Strain along [100] under uniaxial stress needed for a chosen minimum direct gap in PdPtSe2S2 (P2_1)

We look for the strain along [100] under uniaxial stress at which PdPtSe2S2 (P2_1) has a minimum direct gap of 1.67 eV. A deviation of up to 0.01 eV is accepted. Each run is an HSE06 calculation with VASP. The crystal structures were relaxed beforehand with rev-vdW-DF2. The list of possible settings is fixed: -1.5, 0, +1.5 and +3 %. Runs at other settings are not possible.

Run 1 is at 0 % and gives 1.64 eV.

We are below the target. With one point the direction is unclear, so the next run is at +3 %. It yields 1.55 eV.

The last two runs suggest, by a straight line, a setting of about −1.0 %. The closest we can use is −1.5 %. It gives 1.71 eV.

−1.5 % and 0 % are neighbours among the available settings. Their results bracket the target of 1.67 eV. Neither result is close enough. The better of the two is 0 %, which gives 1.64 eV. On a straight line between them, the target would sit at about −0.6 %.